## Selecting among crystals that contain boron by minimum direct gap

The search looks among 11 crystals that contain boron for one with a minimum direct gap of 6.595 eV, within 0.200 eV. Candidates are calculated one by one with HSE06 in VASP. The crystal structures were relaxed beforehand with PBEsol.

Known values of the mean atomic mass for all candidates are given below.

```
candidate  structure  mean atomic mass (u)
BN         NiAs type                    12
Sc2AlBN4      P4/mmm                    23
AlB2As3         P3m1                    46
AlBAs2           R3m                    47
B3PN2           Imm2                    15
B3BiAs2         P3m1                    65
ScBN2          P-4m2                    21
YSc3B4O12        R32                    23
ScAl2B3N6       P31m                    18
AlInBN3         P2_1                    32
AlB4P4N          R3m                    21
```

For crystals that contain boron, earlier results link the mean atomic mass to the minimum direct gap: where the mean atomic mass is higher, the minimum direct gap is mostly smaller. The choice of candidates follows this.

First, AlB2As3 is calculated: 0.835 eV. The result falls short of the target. B3PN2, whose mean atomic mass is lower at 15 u, follows and gives 1.480 eV. Since the value is below the target, BN is chosen for its lower mean atomic mass of 12 u. Its result is 6.604 eV. This is the crystal that was looked for, and the search ends.